Matching a prescribed minimum direct gap within a set of crystals that contain zinc

Which of 9 crystals that contain zinc has a minimum direct gap of 3.30 eV, within 0.07 eV? I calculate the minimum direct gap candidate by candidate with PBEsol in Quantum ESPRESSO. The table lists the known mean atomic mass of each candidate.

| candidate | structure | mean atomic mass (u) |
|---|---|---|
| ZnPbSe2 | P6_3mc | 107.6 |
| ZnO | R3m | 40.7 |
| MgZn4Te3Se2 | I-4m2 | 82.7 |
| ZnAgPO4 | I-4 | 38.3 |
| SrZnNF | P4/nmm | 46.5 |
| ZnCd4Te3Se2 | Imm2 | 105.6 |
| ZnSi2GeO6 | R3 | 29.0 |
| BaZnAsF | P4/nmm | 74.2 |
| MgZn3O4 | Imm2 | 35.6 |

In earlier results for crystals that contain zinc, the ones with a higher mean atomic mass have mostly shown a smaller minimum direct gap. This guides which candidate I try next.

The first candidate is SrZnNF, which gives 1.37 eV. With the result below the target, I go to a lower mean atomic mass and calculate ZnSi2GeO6 (29.0 u). It gives 3.35 eV. This is the crystal sought. The search is complete.